Crystals of space group P6/mmm with a target elastic constant C11: a computational search

To identify which of 10 crystals of space group P6/mmm has an elastic constant C11 of 301.29 GPa within 20.00 GPa, we compute the elastic constant C11 of individual candidates sequentially with PET-OMat-S in UPET. Earlier calculations provide the volume per atom for every candidate, as summarised in the following table.

```
candidate	volume per atom (Å³)
LaYRh6Sn4	20.12
RbLi4La	35.87
ScCo3P2	12.49
LaRh5	17.63
VB2	7.86
LaOs3Sn2	20.36
TaB2	9.22
NbB2	9.35
Ta	18.66
MgCu2	14.47
```

Among crystals of space group P6/mmm, previous calculations indicate that a larger volume per atom generally accompanies a lower elastic constant C11, and the selection is made accordingly. We begin with RbLi4La, for which the elastic constant C11 comes out as 19.59 GPa. With the result too low, LaOs3Sn2 is selected for its smaller volume per atom (20.36 Å³). Its calculated value is 199.99 GPa. A linear estimate from the two most recent results suggests a volume per atom of approximately 11.65 Å³. The nearest remaining candidate is ScCo3P2, with 12.49 Å³, which yields 281.55 GPa. This identifies the crystal sought, and no further candidates need to be examined.